# A search among crystals of space group Fm-3m for a crystal with a given mean nearest-neighbour distance

This protocol describes a search through 16 crystals of space group Fm-3m for a mean nearest-neighbour distance of 2.24 Å, within 0.02 Å. The candidates are calculated one by one with the unnamed plane-wave code at the r2SCAN+rVV10 level. Before the search, the mean atomic mass of each candidate is available. The values are these:

| candidate | mean atomic mass (u) |
|---|---|
| Ba2ZrTiO6 | 51 |
| ZrNiF6 | 33 |
| Ba2ScTaO6 | 60 |
| Ba2TiSnO6 | 54 |
| TiCoF6 | 28 |
| ZrNbF6 | 37 |
| ZrTiPb2O6 | 65 |
| Tl2SnCl6 | 82 |
| Ba2TaBiO6 | 76 |
| Cu7Au | 80 |
| Sr2TiSnO6 | 44 |
| Ba2TiPbO6 | 63 |
| CoSnF6 | 36 |
| In2Co6CN | 61 |
| Ba2TaAsO6 | 63 |
| Ca2TiSnO6 | 34 |

To guide the choice, we rely on a trend seen in earlier results for crystals of space group Fm-3m: where the mean atomic mass is higher, the mean nearest-neighbour distance is mostly larger as well. The first candidate is Ba2TaAsO6. Its mean nearest-neighbour distance comes out as 2.19 Å. Too low. The next candidate should have a higher mean atomic mass, so we take ZrTiPb2O6, whose mean atomic mass is 65 u. Result: 2.15 Å. Contrary to the rule of thumb, ZrTiPb2O6 took us further from the target. The mean atomic mass evidently does not decide everything, and the search goes on. We are below the target and go to a higher mean atomic mass: the calculation for Ba2TaBiO6, with a mean atomic mass of 76 u, yields 2.23 Å. Hence this crystal is the one we set out to find, and the search ends.